The task: find the pressure at which Si7Ge (Cm) has a volume per atom of 20.01 Å³, give or take 0.02 Å³. Calculations with PBEsol, run in the unnamed plane-wave code, will answer it. You cannot pick any value you like here. Runs are possible at 0, 0.5, 1, 1.5 and 2 GPa, and at no other settings.

As a first run, we take 0 GPa. This gives 20.34 Å³. So far the value is too high. Since pressure lowers the volume per atom, the next setting should lie on the side this points to, so we try 1 GPa. It gives 20.12 Å³. A straight line through the last two runs reaches the target at about 1.50 GPa. The nearest available setting is 1.5 GPa, which gives 20.02 Å³. We are now within the tolerance, which ends the search after three runs.